Finding the pressure that gives BaTiS3 (P6_3/mmc) a chosen lattice parameter a

The aim here is to find the pressure at which the lattice parameter a of BaTiS3 (P6_3/mmc) reaches 6.56 Å, to within 0.01 Å. This was done with calculations using SevenNet-0 in SevenNet. Because the available runs cover just 0, 1.5, 3, 4.5 and 6 GPa, the question can only be answered to the resolution of these settings.

The search began with a run at 0 GPa, giving 6.81 Å. It is known that pressure usually shortens the lattice parameters. As the result up to this point was too high, this pointed towards 1.5 GPa, which gave 6.73 Å.

A linear estimate from the last two runs puts the target at roughly 4.7 GPa, so the next run was at 4.5 GPa, the closest setting available. It gives 6.61 Å. A straight line through the last two runs reaches the target at about 5.8 GPa. The nearest available setting is 6 GPa, which gives 6.56 Å. The result is within the tolerance of the target, so the search finished after four runs.